# Finding the biaxial strain in the (100) plane that gives GeO2 (rutile) a chosen volume per atom

This search looks for the biaxial strain in the (100) plane at which the volume per atom of GeO2 (rutile) equals 9.66 Å³, to within 0.01 Å³. All runs are done with PBE in VASP. A run can be set up at -1, 0, +1 and +2 %, but not at any other setting.

A first run at +2 % gives 9.93 Å³. The current result is too high, and stretching a crystal usually gives it more volume. The search therefore continues with +1 %, which gives 9.84 Å³. A straight line through the last two points crosses the target at about -1.0 %. Of the available settings, -1 % is nearest. It gives 9.67 Å³. That meets the target within the tolerance, so the search finishes with three runs.